Sought is the crystal among 13 crystals that contain cobalt with a formation energy of -0.1822 eV/atom, within 0.0300 eV/atom. The formation energy is calculated one candidate at a time with PBE in VASP. The table below lists the mean nearest-neighbour distance of every candidate, as obtained in earlier calculations.

```
candidate           mean nearest-neighbour distance (Å)
Co3Cu2Pt2 (I4/mmm)                               2.5410
MnCoNiSi (F-43m)                                 2.4543
Ta3AlCo8 (C2/m)                                  2.4808
Na2CrCoO4 (P-3m1)                                2.0856
VCo2MoSi2 (P-4m2)                                2.3702
Co4SiGe7 (C2)                                    2.4409
ScCo2CuS4 (P4/mmm)                               2.3571
Co3IrSi3Ge (R3)                                  2.3605
Co2Cu (CdI2 type)                                2.4489
MnCoNi3Pt3 (P-4m2)                               2.5919
CoSi (P2_13)                                     2.3160
Co2CuAg (P3m1)                                   2.5071
Co5Pd (P-6m2)                                    2.4708
```

Earlier results for crystals that contain cobalt show that those with a larger mean nearest-neighbour distance mostly have a higher formation energy. This is used to guide the choice of candidates. First, Co3IrSi3Ge is calculated. Its formation energy is -0.4801 eV/atom. Since the value is too low, Co4SiGe7 is calculated next for its larger mean nearest-neighbour distance of 2.4409 Å. The result is -0.1753 eV/atom. With two runs made in total, this crystal is identified as the one sought.